### Worked example: the share of Sb replaced by Bi at which Cs3Sb (Fm-3m) reaches a given mean nearest-neighbour distance

Here the share of Sb replaced by Bi is varied until the mean nearest-neighbour distance of Cs3Sb (Fm-3m) lies within 0.0060 Å of 4.1100 Å. Every run uses PBE and the program VASP 6.6.1. We are restricted to the settings 0, 25, 50, 75 and 100 %, since runs are possible at these and at no others.

Starting at 100 %, the result is 4.1213 Å.

The opening run, at an extreme setting, gave too high a value. That leaves settings on a single side. Next is 50 %, with a result of 4.0762 Å.

Since the target falls between the values found at 50 % and 100 %, we try 75 %, which sits between them, and obtain 4.0900 Å.

The target of 4.1100 Å lies between the results for 75 % and 100 %, which are neighbouring settings, but neither result is within the tolerance. The closer of the two is 100 %, with 4.1213 Å. A straight line between the two results reaches the target at about 91 %.